Mean nearest-neighbour distance of Rb2O (antifluorite) as a function of pressure

The aim here is to find the pressure at which Rb2O (antifluorite) has a mean nearest-neighbour distance of 2.8630 Å, give or take 0.0030 Å. Each run uses r2SCAN in the unnamed code. Runs can be done only at 0, 0.5, 1, 1.5 and 2 GPa, and at no other settings.

The search opens with a run at 0.5 GPa. The result is 2.9056 Å. So far the result is too high, and pressure usually brings the atoms closer together. That points to 1.5 GPa, and the run there gives 2.8760 Å. The last two runs, joined by a straight line, suggest about 1.94 GPa. At 2 GPa, the nearest setting on offer, the result is 2.8626 Å. So the answer is 2 GPa, with a result of 2.8626 Å. It took three runs to get there.